This search uses GFN1-xTB in tblite to find out at which biaxial strain in the (0001) plane the mean nearest-neighbour distance of Al2AsP (R-3m) comes to 2.5650 Å, within 0.0010 Å. Runs can be done only at -1, 0, +1 and +2 %, and at no other settings.

First up is 0 %, giving 2.5463 Å.

The value so far is too low. Since stretching a crystal usually moves its atoms apart, the next run uses +2 %, which gives 2.5656 Å.

That is within tolerance of the target, so the search stops here after two runs.

An interpolation between the runs puts the exact value of 2.5650 Å at about +1.94 %.